Finding a crystal of the desired maximum zone-centre phonon frequency without LO shift among crystals that contain germanium

We looked for a crystal with a maximum zone-centre phonon frequency without LO shift of 717.23 cm⁻¹, within 20.00 cm⁻¹, among 9 crystals that contain germanium. Each candidate was calculated in turn with MACE-MPA-0 in MACE.

The table below lists the mean nearest-neighbour distance of the candidates, taken from earlier calculations.

| candidate | mean nearest-neighbour distance (Å) |
|---|---|
| MgZnGeO4 (I2_12_12_1) | 1.8411 |
| Hf2Ge2TeO (P4mm) | 2.6189 |
| NiPdGe (Pmn2_1) | 2.4621 |
| ZrTa2GeO8 (P-4m2) | 2.0693 |
| Ge2PbSe3 (Immm) | 2.8418 |
| SiGeSn2S8 (Cmm2) | 2.3495 |
| HfGeSn2P4 (Cm) | 2.4332 |
| PtGeAs (half-Heusler) | 2.6460 |
| CoPdGe2 (P2_1) | 2.4094 |

Earlier results for crystals that contain germanium had shown that those with a larger mean nearest-neighbour distance mostly had a lower maximum zone-centre phonon frequency without LO shift, and this guided the choice. For NiPdGe, the first candidate, the maximum zone-centre phonon frequency without LO shift was 241.29 cm⁻¹. The result fell short of the target, and a candidate with a smaller mean nearest-neighbour distance was chosen, MgZnGeO4 at 1.8411 Å. This gave 712.14 cm⁻¹. The crystal examined last was accordingly the one being looked for.